# Screening crystals that contain phosphorus for a target density

In this exercise, we search 14 crystals that contain phosphorus for one with a density of 3.146 g/cm³, to within 0.100 g/cm³. Each candidate is calculated separately with PET-MAD-S 1.6 in UPET. Each candidate comes with a known mean atomic mass, shown in this table.

<table>
<tr><th>candidate</th><th>structure</th><th>mean atomic mass (u)</th></tr>
<tr><td>In4SbAs2P</td><td>Pm</td><td>95</td></tr>
<tr><td>In2AsP</td><td>Pca2_1</td><td>84</td></tr>
<tr><td>InP</td><td>Immm</td><td>73</td></tr>
<tr><td>Ga3SbPN</td><td>P3m1</td><td>63</td></tr>
<tr><td>SrPdP</td><td>P6_3/mmc</td><td>75</td></tr>
<tr><td>NaPTeSe</td><td>R3m</td><td>65</td></tr>
<tr><td>SnPbP2</td><td>P-6m2</td><td>97</td></tr>
<tr><td>Si4GeSnP8</td><td>Pm</td><td>39</td></tr>
<tr><td>AlInBP3</td><td>Cm</td><td>41</td></tr>
<tr><td>KNi2Sb2P2</td><td>Immm</td><td>66</td></tr>
<tr><td>MgHg2AsP</td><td>P3m1</td><td>106</td></tr>
<tr><td>GaIn3P4</td><td>I422</td><td>67</td></tr>
<tr><td>Ga4As3P</td><td>Cm</td><td>67</td></tr>
<tr><td>AlGaInAsP2</td><td>Pmm2</td><td>58</td></tr>
</table>

Earlier results for crystals that contain phosphorus show that those with a higher mean atomic mass mostly have a higher density. We use this to guide the choice. First we calculate In2AsP and obtain 5.602 g/cm³. That is too high, so the next candidate should have a lower mean atomic mass: Si4GeSnP8, with 39 u. It gives 2.951 g/cm³. From a linear estimate based on the last two runs, the target should lie at a mean atomic mass near 42 u. The closest candidate left is AlInBP3, with 41 u. Its result is 3.646 g/cm³. This is where the search stops without a match. Going by the results so far and the rule we used to pick candidates, the crystal we want should have a mean atomic mass between 39 u and 41 u. None of the untried candidates falls in that window. The closest we got was Si4GeSnP8, with 2.951 g/cm³.